For Ta2C (CdI2 type), the pressure giving a volume per atom of 13.65 Å³ (within 0.02 Å³) is determined by a series of PET-OMat-S runs in UPET 0.3.1. No settings other than 0, 2.5, 5 and 7.5 GPa were considered in the runs.

The first calculation, at 0 GPa, results in 13.94 Å³.

So far the value is too high. 5 GPa is tried next, since pressure lowers the volume per atom. It gives 13.66 Å³. The target is thus met within the tolerance after two runs.